Target for this search: an elastic constant C44 of 58.6 GPa, within 2.0 GPa, among 13 crystals that contain lithium. The candidates are calculated one by one with PET-OMAD-S in UPET 0.3.1.

The volume per atom of each candidate is known from earlier calculations and is listed below.

```
candidate,volume per atom (Å³)
Li5Hg (P-6m2),20.3
LiZn2Al2 (P4/nmm),17.3
LiPN2 (I-42d),9.3
LiGaO2 (R-3m),8.8
BaLiAs (P-6m2),26.3
KLiTe (P4/nmm),29.0
Li2AlAg (F-43m),15.1
LiF (rock salt),8.0
NaLiSc2Se4 (P4/mmm),20.4
Li2MoO4 (spinel),10.6
LiGaTe2 (R-3m),23.8
Li2GaPt (F-43m),13.4
LiCSN (R3m),20.2
```

Previous results for crystals that contain lithium point to an opposing tendency, namely that a larger volume per atom mostly accompanies a lower elastic constant C44. This informs the choice.

For LiGaTe2, the first candidate, the calculation gave 22.6 GPa. The result falls short of the target. The next candidate is therefore LiZn2Al2, whose volume per atom is smaller at 17.3 Å³. Its result was 24.8 GPa. As the value is too low, the search moved to a smaller volume per atom, choosing Li2MoO4 (10.6 Å³). The calculation gave 58.2 GPa. This identifies the crystal in question, and no further candidates were examined.